Among 11 crystals that contain ruthenium, I wanted to find one with a formation energy of -1.111 eV/atom, allowing 0.040 eV/atom. Rather than calculating all of them, I computed the formation energy with r2SCAN in GPAW 26.7.0 for one candidate after another. The following table shows the mean atomic mass for each candidate, known in advance.

| candidate | structure | mean atomic mass (u) |
|---|---|---|
| Ru3MoGe4 | R3 | 86.2 |
| RuBiO3 | R3c | 71.6 |
| IrRu3O8 | P2/m | 52.0 |
| RuMo3N4 | P-6m2 | 55.6 |
| TiTa2Nb2Ru5 | P4/mmm | 110.1 |
| TiRu2W | P4/mmm | 108.5 |
| TiAlRu | Amm2 | 58.6 |
| RuPbAsP | P3m1 | 103.5 |
| TaAlRhRu | P4mm | 103.0 |
| Ru3WO8 | P2/m | 51.3 |
| FeRuBi2O6 | Cm | 67.1 |

In earlier results for crystals that contain ruthenium, the mean atomic mass and the formation energy have mostly risen together, a higher mean atomic mass going with a higher formation energy. I follow this trend in picking the next candidate.

I began with TiAlRu, for which the formation energy comes out as -0.466 eV/atom.

Too high. The next choice is therefore Ru3WO8, with a lower mean atomic mass of 51.3 u. Its result is -1.447 eV/atom.

On a linear estimate, the target corresponds to a mean atomic mass of about 53.8 u. Among the candidates not yet tried, IrRu3O8 is closest with 52.0 u. Its result is -1.136 eV/atom.

With this, I have found the crystal sought. The search took three runs.